**Search over pressure for a target mean nearest-neighbour distance of Pt3Sn (Cu3Au type)**

This search looked for the pressure that brought the mean nearest-neighbour distance of Pt3Sn (Cu3Au type) to 2.861 Å, within 0.002 Å, using PBE calculations in VASP 6.6.1. No runs were possible at settings other than 0, 2, 4, 6 and 8 GPa.

The first run, at 8 GPa, gave 2.837 Å. The value so far was too low. Since pressure usually brings the atoms closer together, the next run used 6 GPa, which gave 2.845 Å. A straight line through the last two runs reached the target at about 2.0 GPa. The nearest available setting was 2 GPa, which gave 2.862 Å. This met the target within the tolerance. In all, three runs were made.